Tuning CuSn (NiAs type) to a wanted volume per atom by varying the share of Cu replaced by Ag

To find the share of Cu replaced by Ag that brings the volume per atom of CuSn (NiAs type) to 23.091 Å³ (within 0.200 Å³), I ran a series of PET-MAD-S 1.6 calculations with UPET 0.3.1. For this one, runs can be done at 0, 33.3, 66.7, 83.3 and 100 % and nowhere in between.

I started at 0 %, which gives 18.684 Å³.

The first run already used the setting at the end of the range, and the value came out too low. That leaves only the settings on one side to try, so the next run was 33.3 %. It gave 20.171 Å³.

Fitting a straight line to the last two runs suggests 99 %. The closest setting on offer is 100 %, and the result is 23.184 Å³.

The result is within the tolerance around the target, which ends the search after three runs.